PBEsol+D3(BJ) calculations in SIESTA are used to find the share of Se replaced by S at which Na2MgSe2 (P-4m2) has a band gap of 2.62 eV, to within 0.02 eV. Runs are limited to 0, 25, 50, 75 and 100 %.

Starting at 0 %, the result is 2.44 eV.

First run at an extreme setting: the value is too low. All remaining settings lie on one side of it. Next is 50 %, with a result of 2.61 eV.

That is near enough to 2.62 eV, so the search ends after two runs.